The question was which of 9 crystals of space group I4_1/amd had a volume per atom of 17.33 Å³, within 0.30 Å³. We calculated the volume per atom one candidate at a time, with r2SCAN+rVV10 in the unnamed plane-wave code. Each candidate came with a known mean atomic mass, shown below.

```
candidate  mean atomic mass (u)
SnTe2                       125
WSe2                        114
WS2                          83
SnH2                         40
As2Se                        76
Si                           28
TlSbO2                       90
HgH2                         68
TiO2                         27
```

Among crystals of space group I4_1/amd, a higher mean atomic mass had mostly gone with a larger volume per atom in earlier results. We used this to choose.

The first candidate was TiO2. Its volume per atom came out as 11.32 Å³. That was too low. So a crystal with a higher mean atomic mass came next: HgH2, with 68 u. It gave 13.44 Å³. Too low. The next candidate needed a higher mean atomic mass. TlSbO2 had 90 u and gave 17.05 Å³. That was within the tolerance, so this crystal was the one sought. No more crystals were tried.